The target is a volume per atom of 13.07 Å³ for WMo2Si6 (C222), with a tolerance of 0.02 Å³. Runs with PET-OMAD-S in UPET 0.3.1 are made at different values of the strain along [010] under uniaxial stress until it is met. The accessible settings are limited to -4.5, -3, -1.5 and 0 %.

A first run at 0 % gives 13.25 Å³.

Because stretching a crystal usually gives it more volume, the search can respond to a value that is too high in a definite way. It continues with -3 %. That run gives 13.02 Å³.

With the target between the values at -3 % and 0 %, the search moves to -1.5 %. This run gives 13.14 Å³.

A linear interpolation between the results for -3 % and -1.5 % reaches the target of 13.07 Å³ at about -2.4 %. That point lies between two available settings. Neither of them meets the tolerance. The closest result is 13.02 Å³, for -3 %.